We ask at which pressure the lattice parameter c of Mg (hcp) reaches 5.145 Å, within 0.003 Å, and answer this with PBE calculations in VASP 6.6.1. Calculations are available only at the following settings: 0, 0.5, 1 and 1.5 GPa.

Starting at 0 GPa, the result is 5.164 Å. The current value is too high, and the physics offers a clear guide here: pressure usually shortens the lattice parameters. Following this, the search turns to 1 GPa, where the value is 5.123 Å. Fitting a straight line to the last two results gives an estimate of about 0.46 GPa. The nearest available choice is 0.5 GPa, where the calculation returns 5.143 Å. The value falls within the tolerance, and the search stops here, having used three runs.

The runs discussed so far are gathered below, arranged in the sequence in which they were performed.

| pressure (GPa) | c (Å) |
|---|---|
| 0 | 5.164 |
| 1 | 5.123 |
| 0.5 | 5.143 |